The question is which of 11 point defects in crystals that contain zinc has a maximum gap near the Fermi level of 0.8 eV, within 0.1 eV. To answer it, the maximum gap near the Fermi level is calculated with HSE06 in the unnamed plane-wave code, one candidate after the other.

Earlier calculations give the distance to the site's neighbours for every candidate, as shown in the table.

| candidate | crystal structure | defect | mean distance to neighbours (Å) |
|---|---|---|---|
| ZnAl2O4 | spinel | P-doped, cell of 28 atoms | 2.268 |
| Cu2ZnSnSe4 | I-42m | Li-doped, cell of 40 atoms | 2.498 |
| ZnGeSb2 | I-42d | Cd-doped, cell of 32 atoms | 2.768 |
| ZnGa2S4 | P-42m | Cd-doped, cell of 28 atoms | 2.510 |
| ZnSiP2 | I-42d | 10% Sn | 2.477 |
| Zn3P2 | P4_2/nmc | Ga-doped, cell of 40 atoms | 2.439 |
| ZnSnO3 | R-3 | 12.5% Ta | 2.002 |
| ZnWO4 | P2/c | Hf-doped, cell of 24 atoms | 2.088 |
| ZnAlNO | Pca2_1 | C-doped, cell of 32 atoms | 1.969 |
| ZnSe | wurtzite | Ge-doped, cell of 36 atoms | 2.687 |
| ZnAlPS | R3m | Ga-doped, cell of 64 atoms | 2.389 |

Earlier results indicate that, for point defects in crystals that contain zinc, the maximum gap near the Fermi level is mostly smaller where the distance to the site's neighbours is larger. The choice of candidates follows this pattern.

We start with ZnSnO3 with 12.5% Ta, which gives 3.3 eV. This is too high, so a crystal with a larger distance to the site's neighbours is tried next: Li-doped Cu2ZnSnSe4, whose distance to the site's neighbours is 2.498 Å. It gives 0.8 eV. With this result, the search has found its crystal after two runs.